I looked for the biaxial strain in the (0001) plane at which W2MoS6 (P3m1) has a mean nearest-neighbour distance of 2.3658 Å, allowing 0.0010 Å either way, and used LDA in GPAW for every run. The available settings are -3, -1.5, 0 and +1.5 %. No runs are possible between or beyond these values.

I started at 0 %, which gave 2.3824 Å.

The current value is too high. Stretching a crystal usually moves its atoms apart, so I chose -1.5 % as the next setting. It gave 2.3735 Å.

Drawing a straight line through the last two results, I expected the target near -2.8 %. The closest setting I could use was -3 %, which gave 2.3653 Å.

Since this lies within the tolerance, no further runs were needed. The search took three runs in total.

All runs mentioned so far are listed below in the order in which they were run.

| strain (%) | mean nearest-neighbour distance (Å) |
|---|---|
| 0 | 2.3824 |
| -1.5 | 2.3735 |
| -3 | 2.3653 |